Using PBEsol in VASP 6.6.1, we look for the share of Sb replaced by As that gives SrZn2Sb2 (P-3m1) a density of 5.766 g/cm³, within 0.010 g/cm³. Only a discrete set of settings can be examined here, namely 0, 16.7, 66.7, 83.3 and 100 %.

The first run, at 66.7 %, gives 5.684 g/cm³. Too low, then. To learn which way the value moves, a second run is made at 16.7 %, yielding 5.773 g/cm³.

With this result inside the tolerance, the search is complete. It took two runs. Between the runs, interpolation puts the point where the value is exactly 5.766 g/cm³ at about 20.6 %.